The biaxial strain in the (100) plane at which Ga2Se3 (Cc) reaches a given volume per atom

The question here is what biaxial strain in the (100) plane brings the volume per atom of Ga2Se3 (Cc) to 25.97 Å³, within 0.03 Å³. Runs with PBE in GPAW 26.7.0 are used to find it. The settings covered by the runs are -1.5, -1, -0.5 and 0 %. No other settings can be checked with this data.

A first run is made at -1.5 %. It gives 25.55 Å³. The current value is too low, and stretching a crystal usually gives it more volume. The search therefore moves to -1 %, which gives 25.76 Å³. The last two runs define a straight line that meets the target at about -0.50 %. The nearest setting available is -0.5 %, where the calculation gives 25.98 Å³. Since this falls within the tolerance, the search is complete.